**Screening crystals of space group Im-3m by formation energy**

Which crystal, of 13 crystals of space group Im-3m, reaches a formation energy of -2.591 eV/atom, within 0.100 eV/atom? Candidates are calculated singly with PBE+U in VASP.

The mean atomic mass of each candidate is already known:

| candidate | mean atomic mass (u) |
|---|---|
| Eu3Al2Ru6 | 101.48 |
| Gd4Ru7Ge6 | 104.25 |
| Eu4In12Pd | 123.06 |
| Gd3Mg2Ni6 | 79.32 |
| Fe3BiF12 | 37.78 |
| Gd4Ga6NiSi6 | 74.97 |
| Na4Mn3ZnF12 | 27.51 |
| Gd3Ga2Co6 | 87.71 |
| Cr3AsF12 | 28.68 |
| Cr3SbF12 | 31.61 |
| Rb4MgCo3F12 | 38.55 |
| Co3BiF12 | 38.36 |
| Eu3Ga2Ni6 | 86.13 |

Earlier results for crystals of space group Im-3m show that those with a higher mean atomic mass mostly have a higher formation energy. This guides the choice of candidate.

For Co3BiF12, the first candidate, the formation energy comes out as -2.282 eV/atom. Too high. Next comes Cr3SbF12, with a lower mean atomic mass of 31.61 u. Result: -2.901 eV/atom. A linear estimate from the last two results gives a mean atomic mass of about 34.99 u. The closest remaining candidate is Fe3BiF12, with 37.78 u. It gives -2.647 eV/atom. This crystal meets the target of -2.591 eV/atom, and the search ends after three runs.